**The biaxial strain in the (001) plane at which GeSb (rock salt) attains a specified mean nearest-neighbour distance**

The mean nearest-neighbour distance of GeSb (rock salt) is to be brought to 2.843 Å, within 0.002 Å, by adjusting the biaxial strain in the (001) plane. All runs use PET-OMAD-S in UPET. Calculations are available only at the following settings: 0, +1, +2 and +3 %.

The run at 0 % returns 2.865 Å.

An extreme setting was used for the first run, and the resulting value exceeded the target. The remaining settings all lie on one side of it. Of these, +1 % came next and gave 2.851 Å.

From the last two runs, a linear estimate puts the target at approximately +1.6 %. The nearest setting that can be used is +2 %, which gives 2.839 Å.

Although the target of 2.843 Å lies between the results for the neighbouring settings +1 % and +2 %, neither is within the tolerance. The closest result belongs to +2 %, namely 2.839 Å. By linear interpolation, the target would be reached at approximately +1.7 %.